At which strain along [010] under uniaxial stress does the volume per atom of GeSn (Pmm2) reach 29.988 Å³, within 0.030 Å³? We answer this with PBE calculations in VASP 6.6.1. We can only run the calculations at -3, -2, -1 and 0 %.

The first run, at 0 %, gives 30.047 Å³. So far the result is too high. We know that stretching a crystal usually gives it more volume, so the next run uses -2 %. It gives 29.723 Å³. The results at -2 % and 0 % enclose the target. Next comes -1 %, between them, which gives 29.888 Å³. No setting meets the tolerance. The target 29.988 Å³ falls between -1 % and 0 %, two neighbouring settings, and the closer of the two is 0 % at 30.047 Å³. Interpolating linearly between them gives about -0.4 %.